A search for a target lattice parameter c of AlGa3S6 (R3) by adjusting the share of Ga replaced by In

The question here is which share of Ga replaced by In brings the lattice parameter c of AlGa3S6 (R3) to 16.8432 Å within 0.0400 Å. It is answered with r2SCAN calculations in VASP. The choice is limited to 0, 33.3, 66.7 and 100 %, because runs were possible only at these settings.

We start at 66.7 %, which gives 17.0267 Å.

This lies above the target. To find out which way to go, a second run is made at 0 %, and it gives 16.5870 Å.

A linear estimate from the last two runs puts the target at about 39 %, so the next run is at 33.3 %, the nearest setting available. It gives 16.8589 Å.

This meets the target within the tolerance, which ended the search.